We now use CP2K 2026.2 and rev-vdW-DF2 to find out at what share of S replaced by Se the lattice parameter a of LiGaS2 (I-42d) comes to 5.68 Å, allowing a tolerance of 0.01 Å. We are limited to a fixed set of settings here, namely 0, 25, 50, 75 and 100 %, so no other values can be chosen.

The first run, at 25 %, gives 5.66 Å. This is below the target. To see which way to move, we need a second run, so we try 0 % and get 5.58 Å. The result moved away from the target, so we turn round and try 50 %, which gives 5.73 Å. No setting meets the tolerance. The target of 5.68 Å falls between the results for 25 % and 50 %, which are next to each other in the list of settings. Of these, 25 % comes closest, giving 5.66 Å. Drawing a straight line between the two results suggests the target would be reached at roughly 32 %.

For reference, here are all of the runs from this example, in the order we made them.

```
share replaced (%)  a (Å)
25                   5.66
0                    5.58
50                   5.73
```